Which pressure gives SnTe (Pnma) a density of 6.771 g/cm³, to within 0.040 g/cm³? Runs with rVV10 in the unnamed code settle the question. Only the settings 0, 1, 2, 3 and 4 GPa are available for runs.

Run one uses 1 GPa and returns 6.231 g/cm³. The current value is too low. From physics we know that pressure raises the density, so 2 GPa is the sensible next choice. It yields 6.428 g/cm³.

A straight line through the last two runs reaches the target at about 3.7 GPa. The nearest available setting is 4 GPa, which gives 6.762 g/cm³. The value is within the tolerance, and the search ends after three runs.